We sought the biaxial strain in the (001) plane at which the band gap of AlB2PN2 (I-4m2) reaches 1.19 eV, within 0.01 eV, using r2SCAN calculations in GPAW. For the geometries, we relied on an earlier relaxation with PBEsol. Only the settings -2.4, -1.2, 0, +1.2 and +2.4 % are accessible in the present set of runs.

A first calculation at 0 % results in 1.26 eV. The value exceeds the target, and with a single run the direction is unknown. At +2.4 %, a second calculation gives 1.35 eV. From a straight line through the two most recent points, the target lies at roughly -1.9 %. At -2.4 %, the closest setting available, we obtain 1.19 eV. The result agrees with the target of 1.19 eV within the tolerance, so the search stopped here.